The task is to find, among 11 crystals of two elements, a crystal whose density is 3.51 g/cm³ within 0.30 g/cm³. The calculations use PBE in the unnamed code. They are done one candidate at a time. We already know the mean atomic mass of every candidate. It is listed below:

```
candidate     structure  mean atomic mass (u)
Cd3O2              R-3m                    74
SnCl3        Cu3Au type                    56
Ag2Pt      antifluorite                   137
CaB3               Immm                    18
CdC3         Cu3Au type                    37
SiO2           I4_1/amd                    20
TaW5             P4/mmm                   183
CsBr2            P4/nmm                    98
BiTe                 Cm                   168
V2O5             I4/mmm                    26
Be5Sn             P-6m2                    27
```

For crystals of two elements, mean atomic mass and density tend to rise together. A higher mean atomic mass mostly means a higher density. This trend steers the search.

First candidate: V2O5, with a density of 2.77 g/cm³.

The last result is too low. So the next candidate has a higher mean atomic mass: CdC3, at 37 u. It gives 5.60 g/cm³.

The linear estimate from the last two results is a mean atomic mass of about 29 u. Among the remaining candidates, Be5Sn is nearest, with 27 u. The result is 3.56 g/cm³.

This is the crystal we were looking for. Its result matches the target, 3.51 g/cm³.